The task is to find, among 8 crystals of space group Pm that contain oxygen, a crystal whose band gap is 2.00 eV within 0.04 eV. Each candidate is calculated in turn with optB86b-vdW, using VASP. Before these calculations were made, each structure was relaxed using PBEsol. For every candidate the mean atomic mass is known beforehand, as listed here.

| candidate | mean atomic mass (u) |
|---|---|
| LaScInBiO6 | 60 |
| LaYScBiO6 | 58 |
| ZrHfTiPb3O9 | 72 |
| Zr2TiPb3O9 | 66 |
| K2TaNbO6 | 45 |
| ZrHf2TiO8 | 52 |
| Pb2SeSO6 | 62 |
| HfSi2GeO8 | 36 |

In earlier results for crystals of space group Pm that contain oxygen, those with a higher mean atomic mass have mostly had a larger band gap, so we choose candidates with this in mind.

1. The first candidate is ZrHfTiPb3O9, whose band gap comes out at 2.60 eV.
2. The result is above the target. The next candidate should have a lower mean atomic mass, and LaYScBiO6, at 58 u, gives 2.08 eV.
3. To bring the value down, we move to K2TaNbO6, whose mean atomic mass of 45 u is lower. Its result is 1.99 eV.

This is the crystal we were looking for, so the search ends here.